### Screening crystals with the Heusler structure by elastic constant C44

Which of these 10 crystals with the Heusler structure has an elastic constant C44 of 42.4 GPa, give or take 1.0 GPa? We work through them one by one with PET-MAD-S 1.6 runs in UPET 0.3.1.

Earlier calculations give the mean nearest-neighbour distance for all candidates, collected in this table.

```
candidate  mean nearest-neighbour distance (Å)
TiTaCu2                                  2.664
Ba2AuP                                   3.411
LiGaAg2                                  2.729
AlRu2W                                   2.643
Sr2AuP                                   3.248
Li2CuBi                                  2.792
Li2AlIn                                  2.819
IrWGe2                                   2.663
Ca2AuP                                   3.082
LiCdAg2                                  2.831
```

The choice is guided by earlier results for crystals with the Heusler structure, where a larger mean nearest-neighbour distance mostly came with a lower elastic constant C44.

Starting with Ba2AuP: 16.6 GPa. That falls short. Trying a smaller mean nearest-neighbour distance with Ca2AuP (3.082 Å) gives 21.7 GPa. Below target. Next is LiCdAg2, with a smaller mean nearest-neighbour distance (2.831 Å). Result: 32.8 GPa. Too low, so we chose LiGaAg2, with a smaller mean nearest-neighbour distance of 2.729 Å. It gives 54.9 GPa. Going by a linear estimate, the target sits at a mean nearest-neighbour distance of about 2.787 Å. We ran Li2CuBi (2.792 Å), the closest left, and got 41.7 GPa. This is the crystal we were looking for, found after five runs.